Problem: which of the 13 films that contain oxygen has an ionisation energy of 5.513 eV, to within 0.100 eV? The ionisation energy is calculated with PBEsol in VASP, one candidate at a time. We begin with the band gap of each candidate, known from earlier calculations.

| candidate | crystal structure | film | band gap (eV) |
|---|---|---|---|
| MnSeO3(100) | Pnma | 12.0 Å | 0.688 |
| Zn3Se2O(10-10) | – | 10 Å, O at the surface | 0.961 |
| ZrO2(100) | – | 8 Å, O at the surface | 3.584 |
| RbAuO2(100) | Cmcm | 7.1 Å | 0.780 |
| TaVCdO6(010) | Cm | 3.7 Å | 2.654 |
| MgO(001) | – | 10 Å, Mg at the surface | 3.672 |
| ScGaO3(11-20) | R3c | 7.7 Å | 2.858 |
| LaGaO3(100) | Pnma | 8.3 Å | 2.659 |
| HfTiO4(110) | C2/m | 3.6 Å | 3.752 |
| Zr3Hf2O10(110) | – | 7 Å, Hf at the surface | 3.446 |
| Ti3O5(001) | Cmcm | 5.0 Å | 0.775 |
| Si2Ge2SbN3O2(100) | – | 10 Å, Sb at the surface | 1.088 |
| GeO2(0001) | P3_221 | 11.4 Å | 3.515 |

For films that contain oxygen, earlier results show the ionisation energy is mostly higher where the band gap is larger. That points the way. First, Ti3O5(001): 4.763 eV. Too low, so Zn3Se2O(10-10) is tried next, with its larger band gap of 0.961 eV. Result: 5.444 eV. We have found the crystal matching 5.513 eV, after two runs.